# Share of S replaced by Te needed for a given maximum gap near the Fermi level in ZnS (wurtzite)

Calculations with r2SCAN+D3(BJ), run in the unnamed plane-wave code, were used to find the share of S replaced by Te that brings the maximum gap near the Fermi level of ZnS (wurtzite) to 0.760 eV, allowing a deviation of 0.100 eV. Calculations for this entry are available only at 0, 5.56, 12.5 and 25 %.

A first calculation at 0 % returns 2.850 eV. Too high at the extreme setting, so the next run moves inward. At 5.56 % the result is 2.577 eV.

That moved toward the target without reaching it. Going further, to 12.5 %, gives 2.147 eV. The direction is right but the distance too short. At 25 %, further along, the value comes out at 0.800 eV. With this the result falls inside the tolerance, so no further runs are needed.